**Tuning the density of states near the Fermi level of HfWN2 (P-6m2) by thickness of a film with (11-20) faces**

The aim of this search is to find the thickness of a film with (11-20) faces at which the density of states near the Fermi level of HfWN2 (P-6m2) reaches 0.768 states/eV per atom, within 0.020 states/eV per atom. Each setting is checked by a calculation with PBEsol in SIESTA. The structures used here were relaxed beforehand with LDA, a separate method from the one used for the properties. Runs are possible only at the following settings: 4.4, 5.8, 7.3 and 8.7 Å.

A first calculation at 5.8 Å yields 0.600 states/eV per atom.

The value lies below the target. Since one run alone does not reveal the direction, a second run is made at 8.7 Å, which gives 0.447 states/eV per atom.

The value moved away from the target, so the next run is made on the other side, at 4.4 Å, giving 0.756 states/eV per atom.

This result lies within the tolerance around the target of 0.768 states/eV per atom, so the search stops here after three runs.